Here we search 12 crystals of space group P1 for one with a formation energy of -0.5058 eV/atom, with a tolerance of 0.1000 eV/atom. Each step is an r2SCAN calculation in the unnamed code for a single candidate.

Before we start, it helps to look at the volume per atom of each candidate, which is known from earlier calculations.

```json
[
  {"candidate": "Nb4As3P", "volume per atom (Å³)": 17.18},
  {"candidate": "GaAg2BTeSe3", "volume per atom (Å³)": 23.16},
  {"candidate": "Ga6In6Sb9As2P", "volume per atom (Å³)": 30.05},
  {"candidate": "TiSiGeSnO8", "volume per atom (Å³)": 18.30},
  {"candidate": "In2Cu2TeSeS2", "volume per atom (Å³)": 24.16},
  {"candidate": "Mg2ZnCd2HgTe6", "volume per atom (Å³)": 33.60},
  {"candidate": "ZnGa2CdCu2S6", "volume per atom (Å³)": 19.79},
  {"candidate": "TaNbO5", "volume per atom (Å³)": 12.84},
  {"candidate": "Al8AgAu4Pt3", "volume per atom (Å³)": 16.60},
  {"candidate": "Hf3Si4GeO16", "volume per atom (Å³)": 17.14},
  {"candidate": "ScInSiGeO7", "volume per atom (Å³)": 12.23},
  {"candidate": "Zn2HgSe3", "volume per atom (Å³)": 22.54}
]
```

A useful pattern from earlier results: among crystals of space group P1, a larger volume per atom mostly comes with a higher formation energy. We will use this as a guide.

Our first calculation is for TiSiGeSnO8, with a result of -2.3355 eV/atom. We are below the target, so we go to Ga6In6Sb9As2P, whose volume per atom of 30.05 Å³ is larger. This gives -0.2548 eV/atom. Too high. The next candidate should have a smaller volume per atom, so we take In2Cu2TeSeS2, at 24.16 Å³, and get -0.5088 eV/atom. This crystal matches the target closely enough, and the search is complete.